### Finding the biaxial strain in the (0001) plane that gives LaYO3 (P-3m1) a chosen volume per atom

The aim is to find the biaxial strain in the (0001) plane at which LaYO3 (P-3m1) has a volume per atom of 14.377 Å³, within 0.010 Å³. Method: LDA in the unnamed code. The search is limited to 0, +1.2, +2.4 and +3.6 %, as runs at other settings are not possible.

The first run, at 0 %, gives 14.201 Å³. The value so far is too low. Since stretching a crystal usually gives it more volume, the next setting is +2.4 %. It gives 14.378 Å³. That result is close enough to 14.377 Å³. The search stops after two runs.